At which biaxial strain in the (001) plane does K2SiF6 (Fm-3m) have a minimum direct gap of 8.606 eV? We accept a deviation of 0.008 eV. The calculations use r2SCAN+D3(BJ) in GPAW. The available settings are 0, +0.75, +1.5 and +2.25 %. No other values can be used.

We start at +1.5 %. The result is 8.659 eV.

The value is too high. We do not yet know the direction. A second run at 0 % gives 8.769 eV.

From the last two runs, a straight line points to about +2.22 %. We use +2.25 %, the nearest available setting. The result is 8.603 eV.

We are close enough to 8.606 eV now, so we stop. In total we made three runs.